Question: which biaxial strain in the (0001) plane brings the volume per atom of Ag6TeSe5 (P3m1) to 26.4 Å³, within 0.1 Å³? We use PBE calculations in VASP to find out. The available settings are -4.5, -3, -1.5 and 0 %. No other values can be used.

Run 1 is at 0 %. We get 26.9 Å³.

So far the result is too high. We use a known fact here: stretching a crystal usually gives it more volume. This points to -3 %, which gives 25.9 Å³.

A straight line through the last two points crosses the target near -1.5 %. The closest setting we can run is -1.5 %. It gives 26.4 Å³.

This is close enough to 26.4 Å³. We stop after three runs.

The next table shows every run described above, in order.

```
strain (%)	volume per atom (Å³)
0	26.9
-3	25.9
-1.5	26.4
```